# Finding a crystal with a set volume per atom among crystals that contain sulfur

There are 14 candidates, all crystals that contain sulfur. The goal is a volume per atom of 27.95 Å³, with a tolerance of 0.50 Å³. Calculations use PBEsol in VASP 6.6.1, one crystal at a time.

Each candidate's mean atomic mass is listed below. No calculation is needed for it.

| candidate | mean atomic mass (u) |
|---|---|
| Al2GaAu3S6 (Cm) | 75.6 |
| ZnCd3Se2S2 (Pmm2) | 78.1 |
| ZnAg2SnS4 (I-42m) | 66.0 |
| GePb2Se2S (Immm) | 112.8 |
| Cd6Te3Se2S (Pm) | 103.9 |
| LiCS2 (P2_1/c) | 20.8 |
| InAgS2 (Pna2_1) | 71.7 |
| Zn12Te10SeS (P1) | 90.5 |
| Pb5Se4S (R-3m) | 138.4 |
| SrSnS2 (Pmm2) | 67.6 |
| Zn3Al3As2PS3 (Cm) | 46.2 |
| LiTiS2 (P-3m1) | 29.7 |
| Pb4TeSe2S (Pmmm) | 143.3 |
| Ba2HfSe2S2 (I4/mmm) | 96.5 |

Among crystals that contain sulfur, a higher mean atomic mass mostly goes with a larger volume per atom. Earlier results show this. The choice of candidate follows it.

ZnCd3Se2S2 is calculated first. It gives 24.92 Å³.

The result falls short of the target. So the search moves to a higher mean atomic mass, picking Cd6Te3Se2S (103.9 u). The result is 30.44 Å³.

The linear estimate calls for a mean atomic mass near 92.3 u. The closest remaining candidate is Zn12Te10SeS, with 90.5 u. The result is 26.64 Å³.

A straight line through the last two results puts the target at a mean atomic mass of about 95.1 u. Of the remaining candidates, Ba2HfSe2S2 comes nearest, at 96.5 u. It gives 27.79 Å³.

This crystal fits the requirement. No further candidates are needed.